We sought the biaxial strain in the (001) plane at which the lattice thermal conductivity at 300 K of Ca2ZnN2 (I4/mmm) reaches 10.06 W/(m K), within 0.20 W/(m K), using PBEsol calculations in VASP 6.6.1. Runs are available at -0.8, 0, +0.8 and +1.6 % and at no other settings.

At 0 %, the calculated value is 11.23 W/(m K). As the result lies above the target and one point alone does not show which way to proceed, we tried +1.6 % next, obtaining 8.78 W/(m K). From the last two runs, a linear estimate puts the target at approximately +0.76 %. At +0.8 %, the closest available setting, the value is 10.00 W/(m K). As this falls within the tolerance, the search stops, having taken three runs in total.